Search over pressure for a target minimum optical phonon frequency of SnSiO4 (Cmmm)

Which pressure gives SnSiO4 (Cmmm) a minimum optical phonon frequency of 136.10 cm⁻¹ within 1.00 cm⁻¹? Calculations with PBE in Quantum ESPRESSO 7.5 answer this. No settings other than 0, 2, 4 and 8 GPa can be run.

We start at 0 GPa and obtain 140.52 cm⁻¹.

Since the first run, at the extreme setting, came out too high, the search can only move in one direction. 4 GPa comes next and gives 130.24 cm⁻¹.

By a linear estimate, the target lies at about 1.7 GPa. The next run uses 2 GPa, the nearest available, and gives 135.58 cm⁻¹.

The tolerance is met, and the search concludes.